The search covers 11 selenium-doped crystals for a change in volume per atom of 15.43 % ± 0.50 %. Each candidate is calculated separately with HSE06 in the unnamed code. The distance to the site's neighbours of each candidate is known from earlier calculations and is listed below.

```
candidate   crystal structure                      defect  mean distance to neighbours (Å)
Si2N2O                 Cmc2_1  Se-doped, cell of 60 atoms                             2.21
BaZnSnSb2              Cmc2_1  Se-doped, cell of 30 atoms                             3.17
CaMoO4                 I4_1/a  Se-doped, cell of 24 atoms                             2.30
NbInO4                   P2/c  Se-doped, cell of 24 atoms                             2.47
HfNb3O6                   R-3  Se-doped, cell of 40 atoms                             2.54
Ga4SnSb2Te              I-42m  Se-doped, cell of 32 atoms                             2.63
MgAl2O4                spinel  Se-doped, cell of 56 atoms                             2.36
MnB2                   P6/mmm  Se-doped, cell of 24 atoms                             2.01
PdTe                NiAs type  Se-doped, cell of 32 atoms                             2.75
BeSiN2                 Pna2_1  Se-doped, cell of 64 atoms                             2.15
Sr2TiO4                I4/mmm  Se-doped, cell of 35 atoms                             2.41
```

In earlier results for selenium-doped crystals, the distance to the site's neighbours and the change in volume per atom mostly move in opposite directions. A candidate with a larger distance to the site's neighbours is therefore expected to have a smaller change in volume per atom. Starting with Se-doped HfNb3O6, the calculated change in volume per atom is 2.50 %. The result is below target. Next is Se-doped BeSiN2, with a smaller distance to the site's neighbours of 2.15 Å, giving 2.78 %. The value is too low. Se-doped MnB2, whose distance to the site's neighbours is smaller at 2.01 Å, gives 15.67 %. This is close enough to 15.43 %. The crystal sought has been found after three runs.